Aim: to find the pressure at which the density of Os2B3C (Pmn2_1) reaches 13.49 g/cm³, within 0.02 g/cm³. Method: MACE-MPA-0 calculations in MACE 0.3.16. Calculations can be carried out at the following settings only: 0, 4, 8 and 12 GPa.

First setting: 0 GPa. Result: 13.18 g/cm³.

The current result is too low. It is known that pressure raises the density, so the search moves to 4 GPa, where the value is 13.34 g/cm³.

On a linear estimate the target lies at about 7.8 GPa. Of the settings available, 8 GPa is nearest. It gives 13.49 g/cm³.

That lies within the tolerance, and no further runs are needed.